The task is to pick out, from 9 crystals that contain cadmium, one that has a density of 6.22 g/cm³ within 0.09 g/cm³. We calculate the density for a single candidate at a time with PBE, run in VASP.

To guide the search, we use the mean atomic mass, which is already known for every candidate and is listed in the following table.

```
candidate  structure  mean atomic mass (u)
Cd2HgSe3          P1                   110
CdSi2         rutile                    56
BeCd       CsCl type                    61
MgCd3Se3        P3m1                    85
Be2CdO3         C2/m                    30
Mg4Cd             P1                    42
CdSe          P6_222                    96
ZnCd3Se3S         P1                    84
Cd4Se3         Pm-3m                    98
```

For crystals that contain cadmium, earlier results suggest that a higher mean atomic mass usually goes together with a higher density. This gives us a useful hint about which candidate to try next. Our first choice is Be2CdO3. Its density turns out to be 5.40 g/cm³. This is too low, so we next try a crystal with a higher mean atomic mass: Mg4Cd, whose mean atomic mass is 42 u. It gives 2.85 g/cm³. The result for Mg4Cd has moved away from the target, against our rule of thumb, which shows that the mean atomic mass is not all that matters. We continue the search from here. Since the result is too low, the next candidate should have a higher mean atomic mass. Cd4Se3, at 98 u, gives 6.18 g/cm³. With this result we have found the crystal we were after, and no further calculations are needed. In total, the search for 6.22 g/cm³ took three runs.